### Candidates from crystals that contain zinc for a required maximum zone-centre phonon frequency without LO shift

Aim: among 15 crystals that contain zinc, find one with a maximum zone-centre phonon frequency without LO shift of 905.51 cm⁻¹ (tolerance 20.00 cm⁻¹). Each candidate is calculated in turn with r2SCAN, using the unnamed code.

Table of mean nearest-neighbour distances for the candidates, taken from earlier calculations:

<table>
<tr><th>candidate</th><th>structure</th><th>mean nearest-neighbour distance (Å)</th></tr>
<tr><td>ZnSiO3</td><td>Imm2</td><td>1.83</td></tr>
<tr><td>ZnO</td><td>P4_2/mnm</td><td>1.94</td></tr>
<tr><td>HfZnCu2S4</td><td>I-42m</td><td>2.32</td></tr>
<tr><td>Ba3Nb2ZnO9</td><td>P-3m1</td><td>2.16</td></tr>
<tr><td>Ac2ZnSn</td><td>Heusler</td><td>3.48</td></tr>
<tr><td>ZnGa2GeN4</td><td>I-42m</td><td>1.91</td></tr>
<tr><td>ZnCd2Se3</td><td>Cc</td><td>2.52</td></tr>
<tr><td>ZnHgSeS</td><td>Pmm2</td><td>2.44</td></tr>
<tr><td>Zn2CdHgS4</td><td>R3m</td><td>2.40</td></tr>
<tr><td>ZnSnP2</td><td>P-4m2</td><td>2.41</td></tr>
<tr><td>ZnCu2SiS4</td><td>I-4</td><td>2.21</td></tr>
<tr><td>ZnAg2SiSe2S2</td><td>C2</td><td>2.30</td></tr>
<tr><td>ZnAlCuSe3</td><td>Cm</td><td>2.39</td></tr>
<tr><td>ZnAlNO</td><td>Pmc2_1</td><td>1.86</td></tr>
<tr><td>HfZnGa2N4</td><td>I-42m</td><td>1.98</td></tr>
</table>

Past results for crystals that contain zinc: where the mean nearest-neighbour distance is larger, the maximum zone-centre phonon frequency without LO shift is mostly lower. Choosing candidates on that basis.

Run 1: HfZnCu2S4, with a maximum zone-centre phonon frequency without LO shift of 372.56 cm⁻¹. Going to a smaller mean nearest-neighbour distance because the value is too low: ZnSiO3, mean nearest-neighbour distance 1.83 Å, result 904.35 cm⁻¹. This is the crystal sought (target 905.51 cm⁻¹). Search stopped after two runs.